Goal: find the pressure that gives ScCuS2 (P3m1) a lattice parameter a of 3.6781 Å, to within 0.0040 Å. Method: PBE in VASP 6.6.1. Runs are possible only at 0, 1.5, 3 and 6 GPa.

Starting at 0 GPa gives 3.7553 Å. So far the value is too high. Physics helps here: pressure usually shortens the lattice parameters. The next run therefore uses 3 GPa and gives 3.7146 Å.

The linear estimate from the last two runs is about 5.7 GPa. We take 6 GPa, the closest available setting. The result is 3.6792 Å. That is close enough to 3.6781 Å. We stop here.

Table of runs, in the order made:

| pressure (GPa) | a (Å) |
|---|---|
| 0 | 3.7553 |
| 3 | 3.7146 |
| 6 | 3.6792 |